### Which of the crystals that contain aluminium has the wanted longitudinal speed of sound

The task is to find which of 12 crystals that contain aluminium has a longitudinal speed of sound of 4.633 km/s, within 0.300 km/s. The longitudinal speed of sound is calculated for one candidate at a time, with LDA in SIESTA 5.4.2. Earlier calculations provide the mean nearest-neighbour distance for each of the candidates, which we collect in the table below.

| candidate | mean nearest-neighbour distance (Å) |
|---|---|
| ZnAl4CdO8 (F-43m) | 1.9244 |
| LiAl2AgTe4 (I-4) | 2.6388 |
| AlN (wurtzite) | 1.8767 |
| InAlSb2 (R3m) | 2.6853 |
| AlAg (R-3m) | 2.7460 |
| AlRh (CsCl type) | 2.5573 |
| Al2Ir (antifluorite) | 2.5152 |
| Hf3AlC (Pm-3m) | 2.3734 |
| Al2CuAsS2 (I-4m2) | 2.3013 |
| Sc2AlN3 (P-3m1) | 2.1384 |
| Al3As2P (I-4m2) | 2.4073 |
| AlCdAgHgTe4 (I-4) | 2.6798 |

Among crystals that contain aluminium, a larger mean nearest-neighbour distance has mostly gone together with a lower longitudinal speed of sound in earlier results. This trend, which we apply only within crystals that contain aluminium, guides our choice. For the first candidate, Al2Ir, the calculation gives 5.023 km/s. That is too high, so the next candidate should have a larger mean nearest-neighbour distance: AlRh, with 2.5573 Å, which gives 6.576 km/s. Contrary to the rule of thumb, AlRh takes us further from the target. The mean nearest-neighbour distance evidently does not decide everything, and we go on from here. Since the result is above the target, we turn to a crystal with a larger mean nearest-neighbour distance, namely AlAg (2.7460 Å). It gives 4.768 km/s. The search is thus finished after three runs, since this crystal is the one we set out to find.